At what strain along [001] under uniaxial stress does Ga2Au (antifluorite) have a basal-plane product of resistivity and mean free path of 10.495 ×10⁻¹⁶ Ω m², within 0.030 ×10⁻¹⁶ Ω m²? Calculations with PBEsol in GPAW 26.7.0 answer this. The data cover the settings -2.4, -1.2, +1.2 and +2.4 % and no others.

The search begins at −1.2 %, with a result of 10.154 ×10⁻¹⁶ Ω m². Since one run cannot show the direction, a second is made at −2.4 % after this low value. It returns 10.033 ×10⁻¹⁶ Ω m². The last two runs, joined by a straight line, point to roughly +2.2 %. +2.4 % is the closest setting available and yields 10.677 ×10⁻¹⁶ Ω m². Drawing a straight line through the two latest results puts the target near +1.0 %. At +1.2 %, the nearest setting, the result is 10.498 ×10⁻¹⁶ Ω m². That result meets the target of 10.495 ×10⁻¹⁶ Ω m² within the tolerance, so no further runs are needed.